YNbCoAu (Amm2): determination of the pressure required for a specified lattice parameter a

The aim is to establish, by PBEsol calculations in CP2K, the pressure at which the lattice parameter a of YNbCoAu (Amm2) equals 4.066 Å to within 0.002 Å. Runs are limited to 0, 3, 6 and 12 GPa, and no intermediate settings are available.

At 12 GPa the result is 4.072 Å. Because the first setting was at the edge of the range and its value was too high, the remaining settings all lie in one direction. 6 GPa follows and returns 4.067 Å. The result is within tolerance of the target of 4.066 Å, and the search closes here.